# Strain along [010] under uniaxial stress and the volume per atom of CdPb5Te6 (C2/m)

We seek the strain along [010] under uniaxial stress for which the calculated volume per atom of CdPb5Te6 (C2/m) equals 34.94 Å³ within 0.03 Å³. All runs use PBE in CP2K. Runs can be carried out at 0, +1.5, +3 and +4.5 %, and at no other setting.

Starting at 0 %, the calculation gives 34.35 Å³. Result so far: too low. Physical basis for the next step: stretching a crystal usually gives it more volume. Next setting: +1.5 %, giving 34.54 Å³. A straight line through the last two points puts the target near +4.7 %. We run at +4.5 %, the nearest available setting, and obtain 34.95 Å³. This meets the target of 34.94 Å³ within the tolerance. The search is complete.

In order of execution, the runs described above are as follows.

```
strain (%)  volume per atom (Å³)
0                          34.35
1.5                        34.54
4.5                        34.95
```